The biaxial strain in the (001) plane that gives NiPtSi2 (Pmc2_1) a chosen density

Runs with PBE in VASP 6.6.1 determine the biaxial strain in the (001) plane at which NiPtSi2 (Pmc2_1) has a density of 9.566 g/cm³, within 0.010 g/cm³. Only the settings -2.25, -1.5, -0.75 and 0 % are available for this search.

A first run at 0 % returns 9.348 g/cm³. The value so far is too low. Since stretching a crystal usually lowers its density, the search moves to -0.75 %, which gives 9.432 g/cm³.

By a linear estimate from the last two runs, the target lies at about -1.95 %. At the nearest setting, -2.25 %, the result is 9.573 g/cm³. This result is close enough to 9.566 g/cm³, and the search ends after three runs.